The biaxial strain in the (0001) plane at which the mean nearest-neighbour distance of AlBAs2 (R3m) comes to 2.1913 Å, within 0.0020 Å, is sought. Calculations were performed with PET-MAD-S 1.6+D3(BJ) in UPET 0.3.1. No settings other than -2, -1, 0, +1 and +2 % were considered in the calculations.

The value obtained in the first run, at 0 %, is 2.1770 Å. The next run used +2 %, which gave 2.1924 Å. This setting was chosen on the side indicated by physics, since stretching a crystal usually moves its atoms apart and the preceding value was too low.

The target 2.1913 Å is thereby reached within the tolerance, and no further runs were made. By interpolation between the runs, a value of exactly 2.1913 Å corresponds to about +1.86 %.